Using GPAW with PBE, several runs were made to find the strain along [0001] under uniaxial stress at which RbLuSe2 (R-3m) has a uniaxial stress of −1.41 GPa, allowing a difference of 0.20 GPa. No settings other than -3, -1.5, +1.5 and +3 % can be used in the calculations.

At +3 %, the first calculation gives 1.75 GPa.

At this stage the value is too high. Since more stretching needs more tensile stress, the search moved to +1.5 %, and the calculation there gave 0.89 GPa.

The last two results suggest, using a straight line, that the target lies at about −2.5 %. The run at −3 %, the nearest available setting, gives −1.77 GPa.

The results at −3 % and +1.5 % are on either side of the target. The next run is therefore at −1.5 %, between them, and gives −0.88 GPa.

In the end, no setting meets the tolerance. The target of −1.41 GPa is bracketed by the neighbouring settings −3 % and −1.5 %, of which −3 % is closer, giving −1.77 GPa. If the result changes linearly between them, the target would be reached at about −2.4 %.